### Which of the antimony-doped crystals that contain tin has the wanted substitution energy

We look among 12 antimony-doped crystals that contain tin for one whose substitution energy is 0.37 eV, to within 0.05 eV. Each candidate is calculated separately with PBEsol in VASP. For every candidate, the change in volume per atom is available from earlier calculations. They are listed below.

```
candidate   crystal structure                      defect  change in volume (%)
PbSnS2                   Pmmm  Sb-doped, cell of 24 atoms                 1.698
NiCuAgSn                F-43m  Sb-doped, cell of 32 atoms                 0.228
Y2Al3SiSn                  Cm  Sb-doped, cell of 28 atoms                −0.009
Ge3Sn3N8                  P-6  Sb-doped, cell of 28 atoms                 0.712
ZnSnP2                  I-42d  Sb-doped, cell of 32 atoms                 0.655
Ti2CdSnO6                  R3  Sb-doped, cell of 40 atoms                 0.969
Si3Ge5Sn3C               P3m1  Sb-doped, cell of 36 atoms                 1.734
SiSnC                    P3m1  Sb-doped, cell of 24 atoms                 0.208
HfSnTe2S2                Imma  Sb-doped, cell of 24 atoms                −1.052
CdSnS3                    R32  Sb-doped, cell of 30 atoms                 0.706
SiGe4SnN8                C2/m  Sb-doped, cell of 28 atoms                 3.675
Si3Sn                   P-4m2  Sb-doped, cell of 32 atoms                −0.252
```

Earlier results on antimony-doped crystals that contain tin link the two properties. Where the change in volume per atom is larger, the substitution energy is mostly higher as well, and this guides which candidate to try.

Sb-doped Y2Al3SiSn first. Its substitution energy is −0.16 eV. Too low. So next a crystal with a larger change in volume per atom: Sb-doped Ge3Sn3N8, whose change in volume per atom is 0.712 %. It gives 1.64 eV. Join the last two results with a straight line and the target falls at a change in volume per atom near 0.203 %. We take Sb-doped SiSnC, with 0.208 %, and get 1.32 eV. After three runs, the search ends without a match. The rule behind the search, together with the results, puts the change in volume per atom of the wanted crystal between −0.009 % and 0.208 %, and no candidate we have not yet tried lies in that interval. The nearest result was for Sb-doped Y2Al3SiSn, with −0.16 eV.